**Selecting a crystal by surface energy from among films that contain gallium**

Which of the 8 films that contain gallium has a surface energy of 1.41 J/m², to within 0.05 J/m²? The surface energy is calculated for one candidate at a time with PBE in VASP 6.6.1.

The mean nearest-neighbour distance of each candidate is known from earlier calculations and is listed below.

| candidate | crystal structure | film | mean nearest-neighbour distance (Å) |
|---|---|---|---|
| GaAgSe2(110) | I-42d | 6.4 Å | 2.4427 |
| GaAlN2(10-10) | R-3m | 5.1 Å | 1.8344 |
| Ga2SbAsP2(100) | Imm2 | 5.9 Å | 2.4888 |
| GaInAs2(11-20) | P3m1 | 6.3 Å | 2.5240 |
| AlGaInSb3(11-20) | P3m1 | 4.5 Å | 2.6814 |
| AlGa5N6(10-10) | P31m | 9.6 Å | 1.9007 |
| Al3GaAs3P(11-20) | R3m | 6.0 Å | 2.4252 |
| GaInSbAs(010) | Pmm2 | 11.0 Å | 2.6408 |

The search draws on a trend seen in earlier results for films that contain gallium, where a larger mean nearest-neighbour distance mostly comes with a lower surface energy.

1. For the first candidate, GaInSbAs(010), the result is 0.40 J/m².
2. The result lies below the target. We therefore move to a smaller mean nearest-neighbour distance and try GaAlN2(10-10) (1.8344 Å), which gives 1.96 J/m².
3. Since the value is too high, Al3GaAs3P(11-20) is tried next because of its larger mean nearest-neighbour distance of 2.4252 Å. Its result is 0.75 J/m².
4. Since the value is too low, AlGa5N6(10-10) is tried next because of its smaller mean nearest-neighbour distance of 1.9007 Å. Its result is 1.65 J/m².

After four runs, the workflow stops without finding a suitable crystal. The rule that guided the search, taken together with the values obtained, places the required mean nearest-neighbour distance between 1.9007 Å and 2.4252 Å. No untried candidate lies within that interval. The nearest value came from AlGa5N6(10-10), with 1.65 J/m².